Which of the crystals that contain cobalt reaches the wanted density

This section describes a search among 12 crystals that contain cobalt for a density of 7.2 g/cm³, within a tolerance of 0.2 g/cm³. Each candidate was calculated in turn with PBE as implemented in the unnamed plane-wave code.

The following table gives the known mean atomic mass of each candidate.

```
candidate           mean atomic mass (u)
Co10AgPd3 (Pm)                      72.6
CoNiGe2 (Pmm2)                      65.7
Co3Ni2Ru5 (Cmmm)                    80.0
Co2RuSi6 (Immm)                     43.0
Co3PdSiGe (Pm)                      64.0
Co2NiSi6 (P-3m1)                    38.3
FeCo3Ni3Pt (P-4m2)                  75.5
HfCoSi2 (Pmmm)                      73.4
Mn2Co4HgGe (R-3m)                   77.4
TiCo3Ir3Mo (Pm)                    112.2
TiCoGe (P31m)                       59.8
Co3Ni2Pd2 (I4mm)                    72.4
```

In earlier results for crystals that contain cobalt, the mean atomic mass and the density mostly rise together, so that a higher mean atomic mass goes with a higher density. We use this to pick candidates.

For the first candidate, CoNiGe2, the calculation yields a density of 8.3 g/cm³.

Since the result is too high, we moved to a lower mean atomic mass and calculated Co3PdSiGe (64.0 u), obtaining 8.7 g/cm³.

With Co3PdSiGe, the result went the wrong way, which means the mean atomic mass is not all that counts. We nevertheless continue the search. Since the result is too high, we moved to a lower mean atomic mass and calculated TiCoGe (59.8 u), obtaining 7.2 g/cm³.

This crystal is the one we were looking for, and the search ends here.